## LaMnSbO (P4/nmm): adjusting pressure to reach a chosen density

Goal: find the pressure at which the density of LaMnSbO (P4/nmm) reaches 6.56 g/cm³, within 0.03 g/cm³. We run r2SCAN calculations in the unnamed code. The setup allows runs at 0, 2, 4 and 6 GPa and at no other settings.

At 4 GPa the calculation returns 6.72 g/cm³. So far the value is too high, and pressure raises the density. This points to 2 GPa as the next setting. It gives 6.55 g/cm³. The result falls within the tolerance, and the search ends. Between the runs, interpolation places exactly 6.56 g/cm³ at roughly 2.12 GPa.